The task is to find the pressure giving Ni5Ge3 (C2/c) a mean nearest-neighbour distance of 2.3673 Å, to within 0.0030 Å. Runs are done with PW91 in SIESTA. Only the settings 0, 5, 10, 15 and 20 GPa are available for runs.

Starting at 0 GPa gives 2.4017 Å. It is known that pressure usually brings the atoms closer together. With the value too high, the next setting is 5 GPa, and it gives 2.3828 Å. By a straight line through the last two points, the target lies near 9.1 GPa. At 10 GPa, the closest available, the result is 2.3671 Å. The target, 2.3673 Å, is met within tolerance. Search complete.